The search covers 9 crystals that contain gallium, with a target band gap of 1.542 eV and a tolerance of 0.060 eV. The band gap of one candidate at a time is calculated with LDA (VWN) in FLEUR. The crystal structures had been relaxed beforehand with PBE.

For every candidate, the mean atomic mass is known in advance, as listed here.

| candidate | mean atomic mass (u) |
|---|---|
| Hf4AlGa (P4/mcc) | 135 |
| GaBi (P4/mmm) | 139 |
| AlGaIn2As4 (P-4m2) | 78 |
| GaAlP2 (P-4m2) | 40 |
| GaSn (I-4m2) | 94 |
| GaN (zinc blende) | 42 |
| Al3GaSb4 (P-43m) | 80 |
| AlGa5N6 (Cm) | 38 |
| Al2GaAs3 (I-4m2) | 58 |

Earlier results for crystals that contain gallium show that a higher mean atomic mass mostly comes with a smaller band gap. This trend guides the choice of candidates.

First, GaBi is calculated. Its band gap is 0.000 eV. This is below the target, so the next candidate has a lower mean atomic mass: AlGaIn2As4, with a mean atomic mass of 78 u. It gives 0.000 eV. Too low. Moving to a lower mean atomic mass, the next candidate is AlGa5N6 (38 u), with a result of 2.047 eV. From a straight line through the last two results, the target corresponds to a mean atomic mass of about 48 u. The nearest candidate left is GaN, with 42 u. It gives 1.556 eV. This matches the target within the tolerance, so this crystal is the one sought.